# Finding the pressure that gives Mn3Ge (P6_3/mmc) a chosen maximum atomic spin moment

For Mn3Ge (P6_3/mmc), which pressure gives a maximum atomic spin moment of 1.39 μB? Within 0.01 μB is close enough. Calculations with PBEsol in VASP 6.6.1 will tell. Runs are only possible at 0, 4, 8, 12 and 16 GPa.

A first calculation at 4 GPa gives 1.42 μB. The value is above the target. To find out which way to move, we add a run at 8 GPa. This gives 1.37 μB. Settings 4 GPa and 8 GPa sit next to each other. Their results lie either side of 1.39 μB. Neither falls within the tolerance. The best available is 8 GPa, at 1.37 μB. Drawing a line between the two results gives about 6.4 GPa.